Control of the volume per atom of Nb3Au2 (I4/mmm) by biaxial strain in the (001) plane

Using UPET 0.3.1 with PET-OMAD-S, we search for the biaxial strain in the (001) plane that brings the volume per atom of Nb3Au2 (I4/mmm) to 17.34 Å³ within 0.02 Å³. The accessible settings are restricted to -1, -0.5, 0, +0.5 and +1 %.

A first calculation at +1 % yields 17.43 Å³.

The value is too high. Since stretching a crystal usually gives it more volume, the next setting is +0.5 %, which gives 17.33 Å³. This satisfies the tolerance, and the search is complete after two runs.